Calculations with LDA in VASP are used to find the pressure at which the band gap of GaB2PN2 (P3m1) comes to 0.398 eV, to within 0.010 eV. Calculations are available only at 0, 5, 10 and 15 GPa.

The search begins at 0 GPa, where the result is 0.556 eV. A value that is too high at the very edge of the range leaves only one direction open. Accordingly, 10 GPa is tried next, with a result of 0.404 eV. The result meets the target of 0.398 eV within the tolerance, so the search stops after two runs.